The task: among 13 crystals of space group R3m that contain nitrogen, find one with a volume per atom of 13.1 Å³, give or take 0.6 Å³. Each candidate is calculated separately with PBE, using Quantum ESPRESSO. The candidates and their known mean atomic mass are as follows.

```
candidate   mean atomic mass (u)
In2PN                      68.66
TaNb2V2N5                  53.87
B2PN                       16.65
In5Sb4N                   107.51
YSc2GaN4                   38.07
Al5As2PN2                  34.37
CoCu3N                     52.72
Zr4HfCN4                   61.14
Al2GaIn2N5                 42.34
LiCNO                      12.24
AlAuN2                     62.99
ZrMoCN                     53.30
Al3InSb3N                  71.88
```

Earlier results for crystals of space group R3m that contain nitrogen show that those with a higher mean atomic mass mostly have a larger volume per atom. We use this to guide the choice.

Starting with Zr4HfCN4, we get 12.2 Å³. Being below the target, the result points to a higher mean atomic mass. For AlAuN2 (mean atomic mass 62.99 u), the calculation gave 12.7 Å³. This crystal meets the target, and we have found it after two runs.